Using PBE in VASP 6.6.1, we search for the pressure that gives Mg4SiSnO8 (P2/m) a band gap of 3.904 eV, within a tolerance of 0.030 eV. Calculations can be done at 0, 3, 6 and 12 GPa and at no other settings.

Our first calculation is at 6 GPa, and it gives 3.677 eV. The value is too low, and one run alone does not show the direction, so we add a run at 0 GPa. Result: 3.355 eV. Drawing a straight line through the last two results, we expect the target at about 10.2 GPa. At 12 GPa, the nearest setting we can use, the result is 3.885 eV. This is within the tolerance, and no further runs are needed.